Target: a transverse speed of sound of 1.928 km/s, within 0.050 km/s. Candidates: 11 crystals of space group C2/m that contain oxygen. Method: HSE06 in the unnamed plane-wave code, one candidate per run. Candidates and their known mean atomic masses:

```
candidate,mean atomic mass (u)
CaMg2Hg3O6,65.5
NbO2,41.6
Sr4MnCuO6,47.1
ScIn2Cu3O6,46.8
MgNb2O6,34.0
Ca2MgHg3O6,66.9
LaGa2Ag3O6,58.2
MgSb2O6,40.4
Sc2InCu3O6,40.9
MgTa2O6,53.6
MgAs2O6,30.0
```

In earlier results for crystals of space group C2/m that contain oxygen, mean atomic mass and transverse speed of sound mostly change in opposite directions. Candidates are chosen accordingly.

For Sr4MnCuO6, the first candidate, the calculated transverse speed of sound is 3.033 km/s. The result exceeds the target. The next candidate has a higher mean atomic mass: Ca2MgHg3O6 (66.9 u), which gives 1.838 km/s. A linear estimate from the last two results gives a mean atomic mass of roughly 65.4 u. The closest remaining candidate is CaMg2Hg3O6 (65.5 u), with a result of 1.922 km/s. The result matches the target, which identifies this crystal as the one sought and ends the search.